### Tuning the uniaxial stress of CuAg2Sn (Pmm2) by strain along [001] under uniaxial stress

At which strain along [001] under uniaxial stress does the uniaxial stress of CuAg2Sn (Pmm2) reach 0.29 GPa, within 0.06 GPa? This is answered here by calculations with r2SCAN in VASP. For reference, the available settings are -1, -0.5, +0.5 and +1 %, and no others.

A first run is made at +1 %. The result is 0.59 GPa.

It is known that more stretching needs more tensile stress. With the current value too high, the next setting to try is -0.5 %, which yields -0.35 GPa.

A straight line through the last two runs reaches the target at about +0.52 %. The nearest available setting is +0.5 %, which gives 0.31 GPa.

This falls within the tolerance, so the search is complete.